# Biaxial strain in the (001) plane as a means to set the maximum zone-centre phonon frequency without LO shift of Ba2ZnTeO6 (Fm-3m)

This section finds the biaxial strain in the (001) plane at which Ba2ZnTeO6 (Fm-3m) has a maximum zone-centre phonon frequency without LO shift of 672.77 cm⁻¹, within 0.50 cm⁻¹. The runs use PBEsol in VASP. Runs are available only at -2, -1, 0, +1 and +2 %.

At 0 %, the first run gives 678.02 cm⁻¹.

This lies above the target. To find the direction, a second run is made at +1 %. The result is 673.09 cm⁻¹. This meets the target of 672.77 cm⁻¹ within the tolerance. The search is complete.